This page records a search for the share of Te replaced by Se at which the lattice parameter a of BeCu2GeTe4 (I-4) comes to 5.4848 Å, with a tolerance of 0.0200 Å. All runs use r2SCAN+D3(BJ) in the unnamed plane-wave code. The runs are restricted to 0, 25, 50, 75 and 100 %. No other settings can be used.

We start at 0 %, which gives 5.8889 Å.

With the first run at the end of the available range and its result too high, the search can only move one way. Next is 25 %, which gives 5.7879 Å.

The result moved towards the target without reaching it, so 50 %, further along, is next. It yields 5.6906 Å.

The last step went the right way but not far enough, so the next run is at 100 %, further on. It gives 5.4712 Å.

This meets the target of 5.4848 Å within the tolerance, so no further runs are needed.

By interpolation between the runs, exactly 5.4848 Å would fall at about 96.9 %.

All of the runs above are collected in the following table, in the order in which they were made.

| share replaced (%) | a (Å) |
|---|---|
| 0 | 5.8889 |
| 25 | 5.7879 |
| 50 | 5.6906 |
| 100 | 5.4712 |